At which share of Al replaced by B does the volume per atom of AlN (wurtzite) come to 7.194 Å³, within 0.200 Å³? Calculations with PBE in the unnamed plane-wave code answer the question. The data set contains runs at 0, 12.5, 50, 75 and 100 % only.

At 0 %, the first calculation yields 10.645 Å³. A value that is too high at the outermost setting leaves only one direction open. The search therefore tries 50 % next and obtains 8.180 Å³. The last two runs, joined by a straight line, point to about 70 %. The closest available setting, 75 %, gives 7.077 Å³. This lies within the tolerance, so the search stops.

The table below lists every run described above, in the order we made them.

| share replaced (%) | volume per atom (Å³) |
|---|---|
| 0 | 10.645 |
| 50 | 8.180 |
| 75 | 7.077 |